At which number of layers does WSe2 (P6_3/mmc) attain an electron affinity of 4.07 eV (tolerance 0.02 eV)? This is addressed with rev-vdW-DF2 calculations performed in VASP. Calculations are available only at the following settings: 1, 2, 3 and 5 layers.

Starting at 2 layers, the calculation returns 3.92 eV. This is below the target. A second run at 1 layer establishes the direction and gives 3.70 eV. The result moved further from the target, so the setting is reversed to 3 layers, yielding 4.00 eV. Proceeding in the same direction to 5 layers gives 4.06 eV. This lies within the tolerance, and the search ends.